The target is a transverse strain of −0.260 % for SiO2 (C222_1). A deviation of up to 0.030 % is acceptable. We change the strain along [100] under uniaxial stress and calculate with Tersoff in LAMMPS. Only the following settings can be chosen for a run: -2.4, -1.2, +1.2 and +2.4 %.

At +1.2 %, the first calculation yields −0.155 %. The current value is too high. Here the physics helps, since a crystal that is stretched in one direction usually shrinks across it. The next setting is therefore +2.4 %. It gives −0.276 %. This is within the tolerance. So the search stops here. For a finer answer, interpolate between the runs. This gives about +2.24 % for exactly −0.260 %.